The search covers 12 crystals that contain cobalt and looks for a mean nearest-neighbour distance of 2.2986 Å, allowing 0.0100 Å. Candidates are calculated singly with LDA, using VASP 6.6.1. The table below gives the mean atomic mass of each candidate, which is available before the search begins.

```
candidate,structure,mean atomic mass (u)
Al4CoNi,R-3m,37.59
Co3Cu2,Immm,60.78
CoPdRu2Si8,P2/m,49.35
CoNi3Ge8,P4/mmm,68.00
Fe3CoPd8,P2/m,89.82
CoCu3,Cmmm,62.39
TaNbCo6,P4/mmm,78.43
Co4Si3Ge,R3,49.08
TiFeCoRe,P4mm,87.21
CoPd,R-3m,82.68
InCoCuAu,F-43m,108.57
CoRh,P4/mmm,80.92
```

In earlier results for crystals that contain cobalt, crystals whose mean atomic mass is higher mostly have a mean nearest-neighbour distance that is larger, which serves as a guide for the selection.

The first calculation, for CoNi3Ge8, yields 2.4162 Å.

This is too high, so the next candidate should have a lower mean atomic mass. The choice is Co4Si3Ge, whose mean atomic mass is 49.08 u, and it gives 2.2981 Å.

Since the result lies within the tolerance around the target of 2.2986 Å, this crystal is the one sought, and the search is complete.